Calculations with r2SCAN in the unnamed plane-wave code are used to find, among 8 crystals that contain niobium, one whose electronic permittivity equals 4.40 within 0.03. One candidate is calculated at a time.

Earlier calculations give the following values of band gap for the candidates.

| candidate | band gap (eV) |
|---|---|
| Ba3CaNb2O9 (P-3m1) | 3.319 |
| K2TaNbO6 (Imm2) | 2.505 |
| MgTaNbO6 (P-42_1m) | 2.846 |
| Ba3MgNb2O9 (P-3m1) | 3.300 |
| NaLi3Nb4O12 (C2) | 4.435 |
| CsKNb2O6 (R3m) | 3.232 |
| Ba3SrNb2O9 (P-3m1) | 3.461 |
| YNbO4 (C2/c) | 4.150 |

The choice of candidate is guided by earlier results for crystals that contain niobium: where the band gap is larger, the electronic permittivity is mostly lower.

1. The search starts with Ba3SrNb2O9, which gives 4.23.
2. Too low, so the search moves to a smaller band gap. CsKNb2O6, with 3.232 eV, gives 4.58.
3. On a straight line through the last two points, the target corresponds to a band gap of approximately 3.350 eV. The nearest remaining crystal, Ba3CaNb2O9 (3.319 eV), gives 4.41.

This crystal is the one that was sought, and the search ends here.